Finding the pressure that gives ZnCdTe2 (P-4m2) a chosen band gap

Using GLLB-SC in GPAW, we search for the pressure at which the band gap of ZnCdTe2 (P-4m2) comes to 1.75 eV, allowing a deviation of 0.02 eV. We take the crystal structures from relaxations carried out beforehand with r2SCAN. Our calculations admit no settings other than 0, 1.5, 3 and 4.5 GPa.

We begin at 0 GPa and obtain 1.48 eV.
An extreme setting starts the search, and its result falls short of the target. This leaves candidates on one side only. Among them, 1.5 GPa comes next and gives 1.63 eV.
A straight line through the two latest runs meets the target near 2.7 GPa. The closest setting on offer is 3 GPa. It returns 1.76 eV.
The value falls within the tolerance, which concludes the search.

All runs from the preceding discussion appear in the table below in the order of their execution.

| pressure (GPa) | band gap (eV) |
|---|---|
| 0 | 1.48 |
| 1.5 | 1.63 |
| 3 | 1.76 |